**Step by step: choosing the share of Na replaced by Li for a wanted formation energy in Na2CrO4 (Cmcm)**

Our goal was a formation energy of -1.988 eV/atom, within 0.002 eV/atom, for Na2CrO4 (Cmcm). The question was which share of Na replaced by Li gave this, and we found out by calculation with PBEsol in VASP. We could only run calculations at 0, 25, 50, 75 and 100 %, so we limited the search to these settings.

We began with a run at 100 %, which gave -2.063 eV/atom. We had started at one end of the range, and the result there was already too low. Because no setting lay further out on that side, the search could only continue in the other direction. The next run used 50 % and returned -2.024 eV/atom. Using a linear estimate from the last two runs, we expected the target at about 4 %. The run at 0 %, the nearest available setting, gave -1.984 eV/atom. Between 0 % and 50 % the value had crossed the target. A run at 25 %, between the two, gave -1.989 eV/atom. The value lay within the tolerance, and the search was complete after four runs.